A wanted density among crystals that contain ruthenium

We look for a density of 6.1 g/cm³, within 0.4 g/cm³, among 12 crystals that contain ruthenium. Each candidate is calculated in turn with MACE-MPA-0 in MACE. We already have the mean atomic mass for all candidates, as listed here.

| candidate | structure | mean atomic mass (u) |
|---|---|---|
| PtRu3Si3Ge | Pm | 81.90 |
| RuW | WC type | 142.45 |
| Ba3LiRu2O9 | P6_3/mmc | 51.00 |
| TaAlCoRu | P4mm | 91.98 |
| IrRuSi2 | P4/mmm | 87.36 |
| Ca2NbRuO6 | P4/mmm | 37.01 |
| SrTiRuPbO6 | P4mm | 53.98 |
| Ta2Co3PtRu2 | C2/m | 116.99 |
| KLaRu2O6 | P4/mmm | 47.61 |
| Ca2TiRuO6 | Pmm2 | 32.51 |
| Ru3Mo | Fm-3m | 99.79 |
| NiCu2Ru | R3m | 71.71 |

Earlier results for crystals that contain ruthenium show that those with a higher mean atomic mass mostly have a higher density. This guides the choice of the next candidate.

For Ca2NbRuO6, the first candidate, the result is 4.8 g/cm³.

The value falls short, so the next choice is KLaRu2O6, with a higher mean atomic mass of 47.61 u. It comes out at 6.2 g/cm³.

That matches the target 6.1 g/cm³ within the tolerance, and the search ends after two runs.